Searching crystals that contain hafnium for a chosen density

The task is to find, among 13 crystals that contain hafnium, one with a density of 7.392 g/cm³, give or take 0.300 g/cm³. Each candidate is calculated in turn with LDA in GPAW 26.7.0. For every candidate, the mean atomic mass is already known:

```
candidate            mean atomic mass (u)
HfAl2Ru (F-43m)                     83.38
Hf4CoIr3Sb4 (P-43m)                153.05
HfSi2O6 (C2)                        36.74
HfO2 (rutile)                       70.16
Zr3HfO8 (C222)                      48.35
HfS3 (P2_1/m)                       68.67
HfTaNbC3 (Imm2)                     81.40
ZrHfTi2N4 (Cm)                      52.68
HfN (NiAs type)                     96.25
HfGeO4 (Cmmm)                       52.52
Hf4SiGe3S4 (I-42m)                  90.68
HfTiB2 (P4/mmm)                     61.99
Hf2TiC3 (Immm)                      73.48
```

Past calculations on crystals that contain hafnium point to a trend. A higher mean atomic mass mostly comes with a higher density. This guides the choice of candidates.

We start with HfSi2O6. The calculation gives 4.160 g/cm³.

The result is too low. The next pick is HfS3, with a higher mean atomic mass of 68.67 u. It returns 5.949 g/cm³.

By a linear estimate, the target sits at a mean atomic mass of about 94.42 u. The best match left is HfN, whose mean atomic mass is 96.25 u. The calculation gives 14.334 g/cm³.

A linear estimate from the last two results points to a mean atomic mass near 73.42 u. The closest remaining candidate is Hf2TiC3, with 73.48 u. Its result is 10.808 g/cm³.

That is too high, so the next candidate should have a lower mean atomic mass. The choice is HfO2, whose mean atomic mass is 70.16 u. It gives 9.573 g/cm³.

What the search needed was a crystal with a mean atomic mass between 68.67 u and 70.16 u. Both the results so far and the rule guiding the search point to that range. Among the candidates not yet tried, none lies inside it. HfS3 came nearest, with 5.949 g/cm³.